### Finding the biaxial strain in the (11-20) plane that gives V6BiSb (P-6m2) the wanted density

The question is at which biaxial strain in the (11-20) plane the density of V6BiSb (P-6m2) reaches 8.13 g/cm³, within 0.01 g/cm³. We answer it with PET-MAD-S 1.6 calculations in UPET 0.3.1. The set of possible runs is limited to 0, +1, +2 and +3 %.

We start at 0 % and get 8.30 g/cm³. The current value is too high. It is known that stretching a crystal usually lowers its density. Following that, the next setting is +2 %, with a result of 8.13 g/cm³. So the result falls within the tolerance, and the search is finished after two runs.